A search among crystals of space group R-3m that contain sulfur for a wanted value of elastic constant C13

Among 12 crystals of space group R-3m that contain sulfur, I looked for one with an elastic constant C13 of 26 GPa (within 1 GPa), calculating candidates one by one with PET-OMat-S in UPET 0.3.1. For each candidate, the formation energy from earlier calculations is as follows.

| candidate | formation energy (eV/atom) |
|---|---|
| LiAlS2 | -1.228 |
| Ge5Se4S | -0.201 |
| AlCo3SnS2 | -0.409 |
| NiAuS2 | -0.242 |
| CdSnS2 | -0.454 |
| NbInS4 | -0.479 |
| PtSn3Se2S6 | -0.385 |
| AuBiS2 | -0.050 |
| ZnSnS2 | -0.420 |
| KAsS2 | -0.537 |
| CrCuS2 | -0.504 |
| LiScS2 | -1.783 |

Earlier results for crystals of space group R-3m that contain sulfur show that those with a higher formation energy mostly also have a higher elastic constant C13, and this is used to guide the choice of candidates.

1. The first candidate is Ge5Se4S, with a calculated elastic constant C13 of 37 GPa.
2. The value is too high. Moving to a lower formation energy, the next candidate was KAsS2, with -0.537 eV/atom, and it gave 26 GPa.

That matches the target of 26 GPa, so this crystal is the one looked for.